Determination of the strain along [111] under uniaxial stress at which MgO (rock salt) attains a prescribed uniaxial stress

It is asked at which strain along [111] under uniaxial stress the uniaxial stress of MgO (rock salt) reaches 5.1 GPa, within 1.0 GPa. The question is answered by calculations with PBE in VASP 6.6.1. The settings open to calculation are restricted to -3, -1.5, +1.5 and +3 %.

A value of 9.7 GPa results from the first run, at +3 %. Because the current result is too high and more stretching needs more tensile stress, the search proceeds to -1.5 %. The value found there is -4.9 GPa. A straight line drawn through the last two points meets the target at about +1.6 %. The next run is carried out at the nearest available setting, +1.5 %, with the result 4.9 GPa. This value lies within the tolerance of the target, so the search is concluded after three runs.